**Finding the share of Ge replaced by Si that gives Ge3SnO8 (C2/m) a target effective electron mass**

The target here is an effective electron mass of 0.293 mₑ for Ge3SnO8 (C2/m), accepted within 0.010 mₑ. Runs at different values of the share of Ge replaced by Si are calculated with TASK in GPAW until one meets it. Before these calculations, the structures had been relaxed with a different method, r2SCAN. Only the settings 0, 33.3, 66.7 and 100 % can be computed.

The starting point is 0 %, and the result there is 0.264 mₑ. The first run used the setting at one end of the available range, and its result was too low. Only settings on one side of it remain, so the next run uses 66.7 %, which gives 0.388 mₑ. The target falls between the results for 0 % and 66.7 %, so a setting between them is chosen next: 33.3 %, which gives 0.318 mₑ. At this point the search stops with no match. The results for 0 % and 33.3 % enclose the target of 0.293 mₑ, but both lie outside the tolerance, and no setting exists between them. The closest result belongs to 33.3 %, which gives 0.318 mₑ. A straight line through the two results meets the target at about 18 %.